**As2Te2S (C2/m): the biaxial strain in the (100) plane required for a given mean nearest-neighbour distance**

What biaxial strain in the (100) plane brings the mean nearest-neighbour distance of As2Te2S (C2/m) to 2.6263 Å, within 0.0010 Å? This was settled by calculations with LDA, using CP2K 2026.2. Runs can only be carried out at the following settings: -1.2, 0, +1.2 and +2.4 %.

The search was started at -1.2 %, where 2.6068 Å was obtained.

So far the value is too low. The next setting, 0 %, was picked on the side indicated by the fact that stretching a crystal usually moves its atoms apart, and it gave 2.6160 Å.

From a straight line through the last two runs, the target is expected at about +1.3 %. The closest available setting is +1.2 %, and it gave 2.6216 Å.

A linear estimate from the last two runs puts the target at about +2.2 %, so the nearest setting available, +2.4 %, was used next. It gave 2.6269 Å.

The tolerance is met by this value, so the search was concluded.